The task is to identify which of 11 films that contain lead has an ionisation energy of 4.860 eV within 0.070 eV. Candidates are calculated one after another with r2SCAN, using VASP. Prior to these calculations, all structures had been relaxed with PBE. Values of band gap from earlier calculations are given below for all candidates.

```
candidate          crystal structure                     film  band gap (eV)
Pb3TeSe2(010)                   C2/m                   13.4 Å           0.98
MgPbTeSe(11-20)                  R3m                    4.3 Å           2.27
Pb5TeS4(010)                    C2/m                    6.5 Å           0.37
Sn2Pb3SeS4(11-20)                R3m                    8.5 Å           1.32
SnPb2S3(110)                  I4/mmm                   11.9 Å           1.42
PbF2(001)                       Pnma                   15.7 Å           4.85
Mg4SnPb(110)                       –  10 Å, Sn at the surface           0.33
Pb3TeSeS(11-20)                 P3m1                    8.9 Å           1.49
Mg2Pb(110)              antifluorite                    4.9 Å           0.49
SnPb4Se5(11-20)                 R-3m                    4.4 Å           1.63
SnPb2SeS2(11-20)                P3m1                    8.5 Å           1.27
```

Candidates were chosen with reference to earlier results for films that contain lead, which show that a larger band gap mostly goes with a higher ionisation energy.

The search is started with PbF2(001), which gives 6.795 eV.

As the value exceeds the target, a candidate with a smaller band gap is chosen, namely MgPbTeSe(11-20) (2.27 eV), which yields 5.426 eV.

A straight line through the last two results places the target at a band gap of about 1.20 eV. Of the remaining candidates, SnPb2SeS2(11-20) (1.27 eV) comes closest and gives 4.582 eV.

A linear estimate from the two most recent results points to a band gap of about 1.60 eV. The nearest remaining candidate is SnPb4Se5(11-20), with 1.63 eV, for which 4.871 eV is obtained.

As this value lies within the tolerance of the target, the search among the crystals was concluded with this candidate.